**Setting the volume per atom of K4ZnSeC (R3m) by biaxial strain in the (0001) plane**

For K4ZnSeC (R3m), we look for the biaxial strain in the (0001) plane that brings the volume per atom to 31.911 Å³, to within 0.080 Å³, using PET-OMat-S calculations in UPET. For this, the options are -3, -2, -1 and 0 %, with nothing outside that list.

The first run, at 0 %, gives 32.413 Å³.

So far the result is too high, and stretching a crystal usually gives it more volume. That points to -2 %, and the run there gives 31.376 Å³.

Drawing a straight line through the last two results puts the target near -1.0 %. We run the nearest available setting, -1 %, and get 31.884 Å³.

That falls within tolerance, which finishes the search in three runs.